### Finding the biaxial strain in the (100) plane that gives Sr3CdFe2O6 (C2/m) a chosen strain normal to the plane

This section looks for the biaxial strain in the (100) plane at which Sr3CdFe2O6 (C2/m) has a strain normal to the plane of 0.64 %. A deviation of 0.10 % is allowed. The calculations use PBE in VASP 6.6.1. Results can be computed for -1.6, -0.8, +0.8 and +1.6 %, but not for any other setting.

At -1.6 %, the first run gives 1.29 %. So far the result is too high. Since a crystal that is stretched in a plane usually gets thinner across it, the next setting should be +0.8 %. The run with +0.8 % gives -0.61 %. I drew a straight line through the last two results. It meets the target at about -0.78 %. The nearest setting is -0.8 %, which gives 0.68 %. This value is close enough to 0.64 %. No further runs are needed.